On the transverse speed of sound of crystals that contain sodium and the search for a target value

To identify which of 10 crystals that contain sodium has a transverse speed of sound of 1.545 km/s within 0.060 km/s, we compute the transverse speed of sound of individual candidates sequentially with PET-OMat-S in UPET 0.3.1. The mean atomic mass of each candidate, already known, is listed below.

\begin{tabular}{lr}
\hline
candidate & mean atomic mass (u) \\
\hline
Na2CoRuO4 (C2/m) & 34 \\
KNa2Bi (Heusler) & 74 \\
NaLaSbI (P4/mmm) & 103 \\
Na3As (P6\_3/mmc) & 36 \\
Na6ZnSe3S (P6\_3mc) & 43 \\
NaLiIn2Se4 (C222\_1) & 72 \\
Na12Zn2SeS7 (P3m1) & 32 \\
NaAs (P4/mmm) & 49 \\
Na3SbSe4 (I-43m) & 63 \\
NaSi5 (P-42\_1m) & 27 \\
\hline
\end{tabular}

Among crystals that contain sodium, previous calculations indicate that a higher mean atomic mass generally accompanies a lower transverse speed of sound, and the selection is made accordingly.

The initial candidate, Na3As, returns a transverse speed of sound of 2.301 km/s.

This result is too high, so a crystal with a higher mean atomic mass is chosen next: NaAs, with a mean atomic mass of 49 u. It gives 2.674 km/s.

Contrary to the rule of thumb, NaAs moved the result away from the target. Evidently the mean atomic mass does not account for everything, and the search goes on. With the result too high, KNa2Bi is selected for its higher mean atomic mass (74 u). Its calculated value is 1.560 km/s.

Accordingly, this is the crystal in question, and the search ends here.